**What biaxial strain in the (0001) plane gives NbSiC2 (P3m1) the wanted density of states near the Fermi level**

Question: at which biaxial strain in the (0001) plane does the density of states near the Fermi level of NbSiC2 (P3m1) reach 0.31 states/eV per atom, within 0.01 states/eV per atom? I answer it with PBEsol calculations in Quantum ESPRESSO. I can only run the calculations at -1, 0, +1 and +2 %.

First run at 0 %: 0.39 states/eV per atom. Too high, and the direction is unknown after one run. Second run at +1 %: 0.35 states/eV per atom. Taking the last two points as a straight line puts the target at roughly +2.0 %, so I go to +2 %, the nearest setting. It gives 0.31 states/eV per atom. The result matches the target of 0.31 states/eV per atom closely enough, so I end the search.